## The band gap of crystals that contain tin and the closest match to a target

Of 8 crystals that contain tin, one is sought whose band gap comes to 0.27 eV, within 0.03 eV. Each candidate is calculated in turn with WC in FLEUR MaX-R8.1. Relaxation of the crystal structures was done first, with PBE.

The mean atomic mass of the candidates, known in advance, is listed below.

```
candidate  structure  mean atomic mass (u)
MgCd2SnO4       P4mm                 53.98
Sr2SnPbO6       C2/m                 59.71
GaSn3          Fm-3m                106.46
Cs2SnI6        Fm-3m                127.33
SnSe2          Fd-3m                 92.22
Au5Sn            R32                183.93
CuPdSnBi        Pmm2                124.41
Sr2HfSnO6       P4/m                 56.84
```

The search is guided by a trend seen in earlier results for crystals that contain tin: where the mean atomic mass is higher, the band gap is mostly smaller.

Starting with Sr2SnPbO6, the result is 0.81 eV.

The value is too high. With a higher mean atomic mass of 92.22 u, SnSe2 is next and gives 0.29 eV.

This is the crystal that was looked for, and the search stops here.